Using rSCAN in GPAW 26.7.0, we searched for the biaxial strain in the (0001) plane giving a volume per atom of 14.9 Å³ for MoP (WC type), to within 0.1 Å³. The search was limited to the settings for which runs were possible, namely -1.2, 0, +1.2 and +2.4 %.

The search began at 0 %, with a result of 14.4 Å³.

Because stretching a crystal usually gives it more volume, and the value so far was too low, we moved to +2.4 %. It gave 14.9 Å³. This was within the tolerance, and the search ended after two runs.